**Which share of Zn replaced by Mg gives ZnTe (zinc blende) the bulk modulus I want**

To find the share of Zn replaced by Mg at which the bulk modulus of ZnTe (zinc blende) comes to 36.8 GPa, give or take 0.7 GPa, I did a series of PBEsol runs in Quantum ESPRESSO. The only settings available for runs are 0, 25, 50, 75 and 100 %.

Starting at 75 %, I get 39.6 GPa.

The value is above the target. To see which direction lowers it, I ran 25 % next and got 46.9 GPa.

A straight line through the last two runs reaches the target at about 94 %. The nearest setting available is 100 %, which gives 36.5 GPa.

That is within the tolerance, so the search ends here.